Screening films that contain tin for a target electron affinity

The question is which of 10 films that contain tin has an electron affinity of 3.92 eV, within 0.10 eV. The electron affinity is calculated with PBEsol in CP2K, one candidate at a time. Before these calculations, the structures had been relaxed with a different method, PBE. From earlier calculations we already know the band gap of each candidate:

```
candidate	crystal structure	film	band gap (eV)
SnSe(001)	rock salt	9.1 Å	0.3
Si2Ge3Sn(11-20)	P3m1	4.1 Å, H-capped	1.9
Ge3Sn(11-20)	R3m	4.2 Å, H-capped	1.5
ZnSnO3(0001)	R-3	9.5 Å	1.8
HfSnO4(010)	Cmmm	13.8 Å	1.4
Si4GeSn(100)	Imm2	8.1 Å, H-capped	0.9
SrSnSe2(11-20)	R-3m	4.4 Å	2.0
CdSnO3(001)	C2/m	21.6 Å	0.7
Sr2TiSnO6(100)	I4/m	8.5 Å	2.3
SnSiO4(010)	Cmmm	13.0 Å	1.4
```

Earlier results for films that contain tin show that those with a larger band gap mostly have a smaller electron affinity. That is a useful guide when choosing the next candidate.

The calculation for HfSnO4(010), the first candidate, gives 6.00 eV.

We are above the target, so I chose Sr2TiSnO6(100), which has a larger band gap (2.3 eV). The calculation gives 3.97 eV.

So this crystal is the one, found after two runs.